This section describes a search over 13 crystals with the wurtzite structure. The target is a band gap of 2.3 eV, with a tolerance of 0.1 eV, and each band gap is computed with r2SCAN+rVV10 in the unnamed plane-wave code, one candidate at a time. Earlier calculations provide the volume per atom of every candidate, as summarized in the following table.

<table>
<tr><th>candidate</th><th>volume per atom (Å³)</th></tr>
<tr><td>ZnO</td><td>11.7</td></tr>
<tr><td>InP</td><td>25.5</td></tr>
<tr><td>SiGe</td><td>21.1</td></tr>
<tr><td>SnC</td><td>15.9</td></tr>
<tr><td>MgO</td><td>11.7</td></tr>
<tr><td>ZnS</td><td>19.4</td></tr>
<tr><td>CdS</td><td>25.0</td></tr>
<tr><td>GaAs</td><td>22.5</td></tr>
<tr><td>GaP</td><td>20.1</td></tr>
<tr><td>AlP</td><td>20.5</td></tr>
<tr><td>MgS</td><td>22.5</td></tr>
<tr><td>GaN</td><td>11.3</td></tr>
<tr><td>AlN</td><td>10.4</td></tr>
</table>

In crystals with the wurtzite structure, as earlier results show, the band gap mostly decreases as the volume per atom becomes larger. This served as our guide in the search.

For AlN, the first candidate, the calculated band gap is 4.9 eV. To bring the value down, we take AlP, which has a larger volume per atom (20.5 Å³). This gives 2.3 eV. Since this crystal meets the target, we stop here.